The search covers 12 crystals of four elements for a minimum direct gap of 0.484 eV ± 0.100 eV. Each candidate is calculated separately with PBEsol in VASP 6.6.1. The table lists the mean nearest-neighbour distance of every candidate, taken from earlier calculations.

| candidate | mean nearest-neighbour distance (Å) |
|---|---|
| CuAg2PS4 (I-4) | 2.2089 |
| SiGeSn2O8 (C2) | 1.7412 |
| ScGaCu2O4 (P-3m1) | 1.8839 |
| Mg3Cd3Te4S2 (Pm) | 2.6331 |
| BaZr2PbO6 (P4mm) | 2.1897 |
| Y2TiPbO6 (R32) | 2.0328 |
| LaAl2BiO6 (P4/nbm) | 2.0130 |
| CsKGe2Cl6 (P4/mmm) | 2.7977 |
| Cu2HgSiS4 (Pmn2_1) | 2.2275 |
| KPCO (R3m) | 1.7280 |
| Sn2Pb4Bi2O13 (Imm2) | 2.1419 |
| LiZr2BiO6 (C2/m) | 2.0037 |

In earlier results for crystals of four elements, the mean nearest-neighbour distance and the minimum direct gap mostly move in opposite directions. A candidate with a larger mean nearest-neighbour distance is therefore expected to have a smaller minimum direct gap. Starting with CuAg2PS4, the calculated minimum direct gap is 1.195 eV. Cu2HgSiS4 follows, chosen for its larger mean nearest-neighbour distance of 2.2275 Å. Result: 0.524 eV. That meets the target within the tolerance. This crystal is the one sought, and the search ends here.